# A numerical search through crystals that contain selenium for a wanted band gap

I want to find, among 10 crystals that contain selenium, one with a band gap of 0.86 eV, within 0.09 eV. I compute the candidates one after another with WC in GPAW.

Earlier calculations give the following formation energy for the candidates.

```
candidate   structure  formation energy (eV/atom)
Be3HgSe2S2       P3m1                       -0.68
Cd2TeSe         P-4m2                       -0.46
PdSe        NiAs type                       -0.29
Zn2SeS         Pmc2_1                       -0.74
GaInCdSe4        P222                       -0.55
CdSnSe2         P-4m2                       -0.29
KPH2SeO3           Cm                       -1.49
Li2Ga2Se3S         C2                       -0.92
LiGaSe2         I-42d                       -0.88
Zn2Hg2SeS3       P3m1                       -0.45
```

For crystals that contain selenium, earlier results show the formation energy and the band gap mostly moving in opposite directions: a higher formation energy, a smaller band gap. I choose the candidates with this in mind.

1. I begin with Zn2Hg2SeS3 and obtain a band gap of 0.00 eV.
2. Since the result falls short of the target, I choose Be3HgSe2S2, with a lower formation energy of -0.68 eV/atom. It yields 1.34 eV.
3. Drawing a straight line through the last two results gives a formation energy of about -0.60 eV/atom for the target. Of those left, GaInCdSe4 is closest, at -0.55 eV/atom. The result is 0.82 eV.

This crystal is the one I was looking for, so the search ends here.